This search asks at which pressure the lattice parameter a of AlN (wurtzite) reaches 3.0808 Å, within 0.0020 Å. PBE calculations in CP2K 2026.2 answer it. The data set contains runs at 0, 2.5, 5 and 10 GPa only.

At 0 GPa, the first calculation yields 3.1270 Å. Because the value is too high and pressure usually shortens the lattice parameters, the search chooses 5 GPa next. That run returns 3.1025 Å. A straight line through the two latest runs hits the target at roughly 9.4 GPa. At 10 GPa, the nearest available setting, the result is 3.0804 Å. That matches the target of 3.0808 Å within the tolerance, and the search ends after three runs.